The mean nearest-neighbour distance of AlGa2N3 (Imm2) was to be brought to 1.8629 Å, within 0.0010 Å, by choosing the thickness of a film with (100) faces. Each run used r2SCAN in the unnamed code. Runs were possible only at 4.7, 6.3, 7.9 and 9.5 Å.

The search started at 4.7 Å, which gave 1.8397 Å.

The search opened at an extreme setting. The value there was under the target, so the next run moved inward to 7.9 Å, which yielded 1.8635 Å. The result fell inside the tolerance, so no further runs were made. The search took two runs.